Using the strain along [010] under uniaxial stress to bring the volume per atom of Zr3HfN4 (C2/m) to a chosen value

We wanted to find the strain along [010] under uniaxial stress at which Zr3HfN4 (C2/m) had a volume per atom of 11.73 Å³, give or take 0.01 Å³. For that we ran PBEsol in VASP. Only the settings 0, +0.8, +1.6 and +2.4 % are admissible for the calculations.

At 0 %, the starting point, the calculation gave 11.69 Å³. Since stretching a crystal usually gives it more volume, and our value was too low, we went to +0.8 % next. It came out at 11.73 Å³. That was within the tolerance, so we stopped there.